Goal: the pressure at which the lattice parameter c of Al2Ru (Fddd) reaches 8.66 Å, within 0.01 Å. Calculations use PBEsol in Quantum ESPRESSO 7.5. The choice is limited to 0, 2, 4 and 8 GPa. Runs at other settings are not possible.

The search starts at 4 GPa, which gives 8.71 Å. The result is too high. From physics, pressure usually shortens the lattice parameters. That points to 8 GPa as the next setting. 8 GPa gives 8.66 Å. This lies within the tolerance. The search ends.